Target: mean nearest-neighbour distance of 2.70 Å, tolerance 0.03 Å. Candidates: 8 crystals that contain calcium. Method: SevenNet-0. Program: SevenNet. Calculations are made one candidate at a time. The mean atomic mass of each candidate is already known and is listed below.

| candidate | structure | mean atomic mass (u) |
|---|---|---|
| CaTi2Pb2 | P4/nmm | 110.0 |
| BaCaRu2O6 | Amm2 | 47.6 |
| CaMg2Sb2 | P-3m1 | 66.4 |
| Ca2SnPbO6 | P4/mmm | 50.2 |
| CaLi4CdSn2 | R-3m | 52.2 |
| CaOsSeO2 | P4/mmm | 68.3 |
| CaMnSe2 | I4_1/amd | 63.2 |
| Ca2MgPN | P4/mmm | 29.9 |

For crystals that contain calcium, earlier results indicate that mean atomic mass and mean nearest-neighbour distance mostly rise together: a higher mean atomic mass goes with a larger mean nearest-neighbour distance. This relation is used to select candidates.

The search begins with BaCaRu2O6, which gives 2.11 Å.

To raise the result, CaOsSeO2 is chosen, whose mean atomic mass is higher (68.3 u). Its value is 2.26 Å.

Below target. Selecting a higher mean atomic mass: CaTi2Pb2, mean atomic mass 110.0 u, result 2.96 Å.

The search ends here without a candidate. According to the rule that guided it and the values computed so far, the wanted crystal would have a mean atomic mass from 68.3 u to 110.0 u, and none of the candidates not yet computed lies in that interval. Of the crystals computed, CaTi2Pb2 came closest, at 2.96 Å.